Here the pressure of Zn (bcc) should come out at 2.1 GPa, within 0.5 GPa. The unknown is the volume per atom. We search for it with revPBE runs in VASP. Only a fixed set of settings is allowed: 13.986, 14.622, 15.258, 15.451, 17.164 and 17.799 Å³.

At 17.164 Å³, the starting point, the value is −3.3 GPa. The current value is too low. It is known that a smaller volume means a higher pressure. This points towards 15.258 Å³, which gives 3.2 GPa. A straight line through the last two runs reaches the target at about 15.58 Å³. The nearest setting available is 15.451 Å³. It gives 1.9 GPa. That is close enough to 2.1 GPa. The search stops after three runs.